## Which of the sheets that contain cadmium has the wanted minimum direct gap

Which of the 8 sheets that contain cadmium has a minimum direct gap of 4.00 eV, within 0.07 eV? We calculate the minimum direct gap of one candidate after another with LDA in GPAW.

Earlier calculations provide the mean nearest-neighbour distance for each of the candidates, which we collect in the table below.

\begin{tabular}{lr}
\hline
candidate & mean nearest-neighbour distance (Å) \\
\hline
CdBr2 & 2.73 \\
ZnCd3F8 & 2.12 \\
ZnCd3Br8 & 2.66 \\
CdI2 & 2.94 \\
CdCl2 & 2.59 \\
ZnCd3Cl8 & 2.51 \\
CdSnSe2 & 2.60 \\
ZnCd3I8 & 2.87 \\
\hline
\end{tabular}

Within sheets that contain cadmium, those with a larger mean nearest-neighbour distance have in earlier results mostly shown a smaller minimum direct gap, so the mean nearest-neighbour distance serves as a guide when choosing among the candidates.

The first candidate is CdBr2, whose minimum direct gap comes out at 3.27 eV. The result is too low, so we pick ZnCd3Cl8, which has a smaller mean nearest-neighbour distance of 2.51 Å. Its calculation gives 4.01 eV. This is the crystal we were looking for, so the search ends here after two runs.